This search covers 11 crystals that contain platinum. The goal is a bulk modulus of 87 GPa within 6 GPa, and candidates are calculated one after another using MACE-MPA-0 in MACE.

The table below lists the formation energy of each candidate, taken from earlier calculations.

| candidate | formation energy (eV/atom) |
|---|---|
| Hf3PtSi4 (Pm) | -0.6191 |
| TiCoPtRu (Pmmm) | -0.4933 |
| TiPt7Si8 (Pm) | -0.6684 |
| YPtSn2 (P4/mmm) | -0.6230 |
| FeNi4Cu2Pt (P4mm) | -0.0365 |
| Fe2PdPt (Pmmm) | -0.1478 |
| LaFePtGe2 (I-4m2) | -0.6857 |
| MnPd2Pt2Ru3 (Pmmm) | -0.0087 |
| Fe5Ni4Pt3 (Pm) | -0.1323 |
| PtIrGe2 (Pmn2_1) | -0.4228 |
| Nb2Co3Pt3 (P-4m2) | -0.3784 |

Earlier results for crystals that contain platinum show that those with a higher formation energy mostly have a higher bulk modulus. We use this to guide the choice of the next candidate. Run 1: PtIrGe2, giving 164 GPa. To bring the value down toward the target, we try a lower formation energy. LaFePtGe2, at -0.6857 eV/atom, gives 87 GPa. This is close enough to the target, and the search among the candidates ends here after two runs.